### KTiTeO (Pmm2) and biaxial strain in the (010) plane: a step-by-step search for a wanted volume per atom

Here we search for the biaxial strain in the (010) plane that brings the volume per atom of KTiTeO (Pmm2) to 27.838 Å³, to within 0.060 Å³. Each trial is a calculation with PBE in VASP 6.6.1. Only -2, -1, 0, +1 and +2 % are available as settings for the runs, and any answer must be chosen from among them.

At 0 %, the starting point of the search, the result is 27.561 Å³. With a value that is too low, we can use what physics tells us to pick the next setting. In this case stretching a crystal usually gives it more volume, which points toward +2 %, and that setting gives 28.097 Å³. A linear estimate from the last two runs points to roughly +1.0 %. The nearest setting we can use is +1 %, which gives 27.849 Å³. That result is close enough to the target, 27.838 Å³, and the search ends after three runs.